Which of the crystals that contain nitrogen meets a target elastic constant C33

This search looks for an elastic constant C33 of 359 GPa, within 10 GPa, among 13 crystals that contain nitrogen, calculating one candidate at a time with PET-OMat-S in UPET 0.3.1. From earlier calculations, the candidates have the following volumes per atom:

\begin{tabular}{lrr}
\hline
candidate & structure & volume per atom (Å³) \\
\hline
GaAlN2 & R3m & 11.2 \\
ZrNbN2 & P-3m1 & 11.9 \\
ZrHfRuN3 & P3m1 & 11.1 \\
ScBN2 & R-3m & 8.4 \\
ZnGeN2 & P3m1 & 12.0 \\
HfNbCrN3 & I4mm & 10.7 \\
Y2Sc3N5 & R-3m & 12.8 \\
ZrHf2Ti2N5 & R3m & 11.0 \\
Zr2Hf3N5 & R-3m & 11.8 \\
ZrHfN2 & R3m & 15.1 \\
VW3N4 & P3m1 & 11.6 \\
AlBAsN & P3m1 & 12.7 \\
MgCrN2 & P6\_3/mmc & 8.6 \\
\hline
\end{tabular}

Earlier results for crystals that contain nitrogen show that a larger volume per atom mostly goes with a lower elastic constant C33. This guides the choice.

First calculated is VW3N4: 576 GPa.

Above the target. Next is ZrHfN2, whose volume per atom is larger at 15.1 Å³, giving 301 GPa.

Too low, so the search moves to a smaller volume per atom and takes Y2Sc3N5 (12.8 Å³), which yields 363 GPa.

That matches the target of 359 GPa, so this is the crystal sought. The search ends after three runs.